Search among 15 crystals of four elements for a Young's modulus of 102 GPa, within 7 GPa. Each Young's modulus is calculated separately, with PET-OMat-S in UPET. Below is the volume per atom for each candidate, taken from earlier calculations.

| candidate | volume per atom (Å³) |
|---|---|
| ZrTaAlC (P6_3mc) | 15.9 |
| Ti2MoCN2 (I4mm) | 10.0 |
| Ga3In2As4P (R3m) | 25.5 |
| Ti2Pt2SiGe (P-4m2) | 17.5 |
| TaNbAl2O8 (Cm) | 12.2 |
| Cd4Te2SeS (C2/m) | 25.5 |
| Mg2ZnCd2Ni (F222) | 18.4 |
| ZrTiSi3Ge (C2) | 16.0 |
| Co3MoSi3Ge (R3) | 12.5 |
| Li4ZnIn2Co (R3m) | 16.0 |
| In4SbAs2P (Pm) | 30.5 |
| Si5Ge3PbC3 (Pm) | 16.6 |
| V3Mn3SnPb (P-6m2) | 14.8 |
| BaCaMo2O8 (I-4) | 15.5 |
| Al3CoCuPt (P4mm) | 13.2 |

In crystals of four elements, the Young's modulus is mostly lower where the volume per atom is larger. Earlier results show this, and we use it to choose.

1. TaNbAl2O8 is calculated first. It gives 204 GPa.
2. The result is above the target. So the next pick is Mg2ZnCd2Ni, with a larger volume per atom of 18.4 Å³. It gives 56 GPa.
3. Draw a straight line through the last two results. The target falls at a volume per atom of roughly 16.5 Å³. Next: Si5Ge3PbC3, with 16.6 Å³. It gives 98 GPa.

This crystal matches the target 102 GPa. The search stops after three runs.